## Which of the crystals that contain germanium has the wanted volume per atom

Which of 12 crystals that contain germanium has a volume per atom of 17.3 Å³, within 0.7 Å³? The volume per atom is calculated for one candidate at a time, with r2SCAN+rVV10 in VASP. The following table lists the candidates with their mean atomic mass, known beforehand.

| candidate | structure | mean atomic mass (u) |
|---|---|---|
| SiGe5 | P3m1 | 65.2 |
| Si3GeC2 | P3m1 | 30.2 |
| GeSnPb2 | P-4m2 | 151.4 |
| MgCdGe2O4 | P4mm | 43.2 |
| GeSnSe2 | P4mm | 87.3 |
| Ge3C | P3m1 | 57.5 |
| Mg2Ge2Te3Se3 | Cm | 81.4 |
| GeSnSb4Te8 | C2/m | 121.4 |
| Ge2Te | Cmcm | 91.0 |
| ZrHfTiGeO8 | P222 | 43.2 |
| LaNi2Ge2 | I4/mmm | 80.3 |
| Si2Ge3Sn | P3m1 | 65.5 |

Among crystals that contain germanium, a higher mean atomic mass mostly goes with a larger volume per atom. This follows from earlier results and guides the search.

For Si2Ge3Sn, the first candidate, the calculated volume per atom is 23.6 Å³. Too high. A crystal with a lower mean atomic mass is next. MgCdGe2O4 has 43.2 u and gives 13.2 Å³. A straight line through the last two points suggests a mean atomic mass of about 52.0 u. The candidate left that comes nearest is Ge3C, with 57.5 u. It gives 17.1 Å³. The value fits the target within the tolerance. The search ends after three runs.